# The biaxial strain in the (001) plane at which AlGaPN (Pmm2) reaches a chosen volume per atom

Using PBE in GPAW, we calculate the volume per atom of AlGaPN (Pmm2) at several values of the biaxial strain in the (001) plane until it reaches 15.43 Å³, within 0.03 Å³. Here the available settings are -2, -1, 0, +1 and +2 %, and results exist for no others.

Starting at 0 %, the result is 15.71 Å³.
We know that stretching a crystal usually gives it more volume. With the value so far too high, this tells us to continue with -2 %, and that run yields 15.43 Å³.
This is within the tolerance, so the search ends here after two runs.